This entry seeks, among 11 crystals that contain calcium, one with a formation energy of −0.525 eV/atom, within 0.090 eV/atom. The formation energy is calculated for one candidate at a time with PBE in VASP 6.6.1.

The table lists the candidates with their known mean atomic masses.

```
candidate,structure,mean atomic mass (u)
Ca3GeAs,Pm-3m,54
CaLiAlHg,F-43m,69
CaTi2SnO6,Amm2,35
CaCrB2O6,R-3,21
CaMn2O4,Fddd,31
CaZn4Pd,Cmmm,68
CaNi4B,P6/mmm,48
SrCaCl4,R-3m,45
CaLu2ZrCu4,R-3m,92
SrCaLi8B4O12,P2/m,16
CaPd,CsCl type,73
```

For crystals that contain calcium, earlier results show that the formation energy is mostly higher where the mean atomic mass is higher. This rule guides which candidate comes next.

A first calculation, for CaZn4Pd, yields −0.396 eV/atom.

With the result too high, Ca3GeAs is chosen for its lower mean atomic mass of 54 u. It returns −0.516 eV/atom.

This is the crystal the search was looking for, found after two runs.